This entry identifies which of 13 crystals of three elements has a transverse speed of sound of 1.611 km/s, within 0.080 km/s. It calculates the transverse speed of sound for one candidate at a time with PET-OMat-S in UPET 0.3.1. For every candidate, the mean atomic mass is already known and appears in the table.

```
candidate  structure  mean atomic mass (u)
Sc2Pd2Pb      P4/mbm                   102
Zr5SnN8        F-43m                    49
Ga2SiS         I-42d                    50
In4CuPd       P4/mmm                   105
HfTiB2        P2_1/m                    62
Zr2HfO6           C2                    51
Cs2PtCl6       Fm-3m                    75
Al5Cu2Ru3       P2/m                    57
MnFeNi2       I4/mmm                    57
GdMgFe4        F-43m                    67
Si14SnPb       P-42m                    45
NiRuGe2       P4/mmm                    76
KAsS2           R-3m                    45
```

The search relies on a trend from earlier results for crystals of three elements: where the mean atomic mass is higher, the transverse speed of sound is mostly lower.

A calculation for Ga2SiS, the first candidate, gives a transverse speed of sound of 3.191 km/s. Too high. A candidate with a higher mean atomic mass follows, namely NiRuGe2 at 76 u, and yields 1.875 km/s. The result exceeds the target. The search moves to a higher mean atomic mass and takes Sc2Pd2Pb (102 u), which gives 2.078 km/s. With Sc2Pd2Pb, the result drifts away from the target, so the rule based on the mean atomic mass does not hold here. Since the value lies above the target, the search picks In4CuPd, whose mean atomic mass of 105 u is higher. It gives 1.655 km/s. This crystal is the one the search looks for, so the search stops here.